# Tuning the lattice parameter b of InBAs2 (R3m) by share of B replaced by Al

This entry tracks a search for the share of B replaced by Al that brings the lattice parameter b of InBAs2 (R3m) to 4.05 Å, within 0.02 Å, using LDA calculations in SIESTA. Calculations are available only at the following settings: 0, 33.3, 66.7 and 100 %.

Starting from 0 %, the first result is 3.81 Å. The first run sat at one end of the available settings and its value came out too low. That leaves only the settings on one side, so the next run uses 33.3 %, which gives 3.92 Å. From the last two runs, a linear estimate places the target at about 73 %. At 66.7 %, the closest available setting, the result is 4.04 Å. The search is finished: the result lies within the tolerance, reached in three runs.